Target: mean nearest-neighbour distance of 2.775 Å, tolerance 0.010 Å. Candidates: 9 crystals of space group R32. Method: r2SCAN+SOC. Program: the unnamed code. Calculations are made one candidate at a time.

Candidates and their known mean atomic mass:

| candidate | mean atomic mass (u) |
|---|---|
| InAu6Bi5 | 195 |
| SrSc2NbO6 | 37 |
| Au5Sn | 184 |
| InCu5 | 72 |
| InPd5 | 108 |
| In5Au6Bi | 164 |
| InAg5 | 109 |
| Cu5Sn | 73 |
| InAu5 | 183 |

Earlier results for crystals of space group R32 show that those with a higher mean atomic mass mostly have a larger mean nearest-neighbour distance. This guides the choice of candidates. For In5Au6Bi, the first crystal calculated, the mean nearest-neighbour distance comes out as 2.790 Å. Since the value exceeds the target, the search moves to a lower mean atomic mass. InPd5, at 108 u, gives 2.779 Å. This crystal is the one sought, and the search ends.